**Finding a target volume per atom among crystals that contain strontium**

Which of 16 crystals that contain strontium has a volume per atom of 18.76 Å³, within 0.70 Å³? We calculate the volume per atom one candidate at a time with PBE+D3(BJ) in CP2K. The mean atomic mass is known beforehand for every candidate, as the table shows.

```json
[
  {"candidate": "SrCa3Zn2As4 (Amm2)", "mean atomic mass (u)": 63.8},
  {"candidate": "BaSrF4 (P4/mmm)", "mean atomic mass (u)": 50.2},
  {"candidate": "SrSb2O6 (P-31m)", "mean atomic mass (u)": 47.5},
  {"candidate": "Ba2SrSn3O9 (P-3m1)", "mean atomic mass (u)": 57.5},
  {"candidate": "Ba2SrPbO (P4/mmm)", "mean atomic mass (u)": 117.1},
  {"candidate": "Ba2SrPbI2Cl2F4 (Pm)", "mean atomic mass (u)": 80.8},
  {"candidate": "SrCa2F6 (Immm)", "mean atomic mass (u)": 31.3},
  {"candidate": "Sr2Ag2PbAs (P-6m2)", "mean atomic mass (u)": 112.2},
  {"candidate": "Sr4BiSb (Cmmm)", "mean atomic mass (u)": 113.5},
  {"candidate": "SrSnO3 (cubic perovskite)", "mean atomic mass (u)": 50.9},
  {"candidate": "SrSn3 (Cu3Au type)", "mean atomic mass (u)": 110.9},
  {"candidate": "Sr5Ge3H (I4/mcm)", "mean atomic mass (u)": 73.0},
  {"candidate": "BaSrIClF2 (Pm)", "mean atomic mass (u)": 70.9},
  {"candidate": "SrCuBiSe3 (Cmcm)", "mean atomic mass (u)": 99.5},
  {"candidate": "Sr2NF (R-3m)", "mean atomic mass (u)": 52.1},
  {"candidate": "RbSrCl3 (Cmcm)", "mean atomic mass (u)": 55.9}
]
```

Among crystals that contain strontium, a higher mean atomic mass mostly goes with a larger volume per atom, according to earlier results. This guides our choice of candidates. A first calculation for RbSrCl3 yields 31.91 Å³. That is too high, so we take a crystal with a lower mean atomic mass: SrCa2F6, with 31.3 u. It gives 14.64 Å³. Since the value is too low, we choose SrSb2O6, with a higher mean atomic mass of 47.5 u, and obtain 15.01 Å³. We need a higher mean atomic mass and take Sr2NF, with 52.1 u. It returns 18.92 Å³. This meets the target 18.76 Å³, so this crystal is the one we look for. The search ends after four runs.